Out of 16 crystals that contain fluorine, we want the one with a minimum direct gap of 2.3 eV, give or take 0.2 eV. Each candidate gets its own LDA run in FLEUR. Before these runs, the structures had already been relaxed, using PBE+D3(BJ). We don't have to calculate the mean atomic mass. It's already known for every candidate:

```
candidate	mean atomic mass (u)
TaF5 (I4/m)	46.0
PbF4 (I4/mmm)	56.6
Na4SrTe2F2 (P4/mmm)	52.5
CdF2 (P-3m1)	50.1
LiYH2F2 (R3m)	22.6
LuAgPF (R3m)	83.2
HgF2 (rutile)	79.5
Na4SrS2F2 (P4/mmm)	31.3
MoAsF (R3m)	63.3
BaSnF4 (P4/nmm)	55.3
SrIF (P4/nmm)	77.8
SbOF (P2_1/c)	52.3
LuAgNF (R3m)	79.0
YF3 (Immm)	36.5
Rb4SrSe2F2 (P4/mmm)	69.5
SbOF (Pnma)	52.3
```

Earlier results for crystals that contain fluorine show a pattern. Those with a higher mean atomic mass mostly have a smaller minimum direct gap. We use that to pick the next candidate.

Let's begin with Rb4SrSe2F2. We get 1.1 eV.

Too low. So next we want a lower mean atomic mass. That's PbF4, at 56.6 u. It gives 2.1 eV.

That matches 2.3 eV. This is the one. It took two runs.